For AlGaO3 (Cm), we want an effective hole mass of 3.584 mₑ (within 0.020 mₑ) and ask which strain along [001] under uniaxial stress gives it. Calculations with PBEsol in VASP were used to find out. Our choice was restricted to the settings we could actually run, which were -1.5, 0, +1.5 and +3 %.

We started at 0 % and got 3.362 mₑ. That falls short of the target. To find out which direction helps, we made a second run at +1.5 % and got 3.284 mₑ.

This moved away from the target, so the next run is on the other side, at -1.5 %: 3.572 mₑ. That lies within the tolerance of the target, so no more runs are needed.